Using PBE in VASP 6.6.1, we determine the biaxial strain in the (001) plane at which BaSn3Pb2O9 (P4/mmm) attains a volume per atom of 14.87 Å³, to within 0.03 Å³. We compute this quantity only at 0, +1, +2 and +3 %.

We start at 0 % and obtain 14.26 Å³. So far the value is too low. The known trend that stretching a crystal usually gives it more volume points toward +1 %, and the run there produces 14.46 Å³. From a linear estimate, the target lies at about +3.0 %. The nearest setting we can use is +3 %, and it yields 14.87 Å³. With this value inside the tolerance around the target of 14.87 Å³, the search concludes.